# Crystals that contain niobium: search for a crystal with the required volume per atom

The task was to find which of 15 crystals that contain niobium has a volume per atom of 10.82 Å³, within 0.80 Å³. The volume per atom was calculated for one candidate at a time with PBE in VASP.

The candidates and their known mean atomic mass were as follows.

| candidate | structure | mean atomic mass (u) |
|---|---|---|
| NbAl2B3 | Cmmm | 29.9 |
| Zr2NbTe4 | F-43m | 112.3 |
| NbAl2F3 | R-3m | 34.0 |
| Nb2Te | R-3m | 104.5 |
| TaNbSb3 | cubic perovskite | 127.8 |
| NbTe | WC type | 110.3 |
| Ta10NbAl4W | P1 | 137.1 |
| NbAs | WC type | 83.9 |
| NbC2 | P4/nmm | 39.0 |
| NbTeS4 | Cmmm | 58.1 |
| Ti2NbB3 | P-3m1 | 36.8 |
| Ta2NbO2 | P4/mmm | 97.4 |
| SrNb | P4/mmm | 90.3 |
| HfNbTe4 | P-6m2 | 130.3 |
| NbPO4 | F-43m | 31.3 |

The choice was guided by earlier results for crystals that contain niobium, among which a higher mean atomic mass mostly went with a larger volume per atom.

The first candidate was Ta2NbO2, with a volume per atom of 14.76 Å³.

Too high. The next candidate, NbAs, had a lower mean atomic mass (83.9 u) and gave 17.75 Å³.

With NbAs, the value moved away from the target even though the mean atomic mass suggested otherwise. The search continued with this in mind. To bring the value down, a lower mean atomic mass was needed. NbTeS4, at 58.1 u, was calculated and returned 23.51 Å³.

The rule of thumb failed for NbTeS4, whose result moved further from the target. The mean atomic mass was clearly not the only influence, and the search proceeded. With the result too high, the search moved to a lower mean atomic mass: NbAl2B3 (29.9 u), which gave 10.85 Å³.

NbAl2B3 gave 10.85 Å³ and met the target. The search was closed after four runs.